The target is a minimum direct gap of 1.382 eV, within 0.080 eV. The candidates are 16 crystals of space group P3m1. Each is calculated in turn with PBEsol+D3 in SIESTA 5.4.2. The crystal structures were relaxed beforehand with PBEsol.

The mean atomic mass is known for all candidates. The table gives it.

| candidate | mean atomic mass (u) |
|---|---|
| Zn3HgTe2S2 | 90 |
| Al2InN3 | 35 |
| GaAlN2 | 31 |
| AlGa5In2P8 | 53 |
| Zn6Cd2SeS7 | 58 |
| MgZn2Cd3Te6 | 105 |
| GaInN2 | 53 |
| LiAlS2 | 25 |
| Sn5PbC6 | 73 |
| Al3Ga2InN6 | 35 |
| AlGa2As2P | 58 |
| Zn2CdSe2S | 72 |
| AlIn3P4 | 62 |
| AlGa2N3 | 35 |
| MgCdHgSe3 | 96 |
| MgCdHgTe3 | 120 |

For crystals of space group P3m1, mean atomic masses and minimum direct gaps mostly move in opposite directions in earlier results. So a higher mean atomic mass points to a smaller minimum direct gap. The choice follows this rule.

MgCdHgSe3 is calculated first. Its minimum direct gap is 0.383 eV.

Too low. The next candidate needs a lower mean atomic mass. We take Zn6Cd2SeS7, at 58 u. The result is 1.423 eV.

This matches the target of 1.382 eV. The crystal sought is found after two runs.